# Adjusting biaxial strain in the (001) plane to reach a target volume per atom for TiNiSiGe (Pm)

Using CP2K with PBE, we determined which biaxial strain in the (001) plane brings the volume per atom of TiNiSiGe (Pm) to 14.67 Å³, allowing a deviation of 0.02 Å³. Runs are available at -0.8, 0, +0.8 and +1.6 % and at no other settings.

A calculation at −0.8 % gives a value of 14.43 Å³. Because stretching a crystal usually gives it more volume, a result that is too low points towards +0.8 %. The calculation at that setting gives 14.66 Å³. With the target of 14.67 Å³ now matched within the tolerance, the search ends after two runs.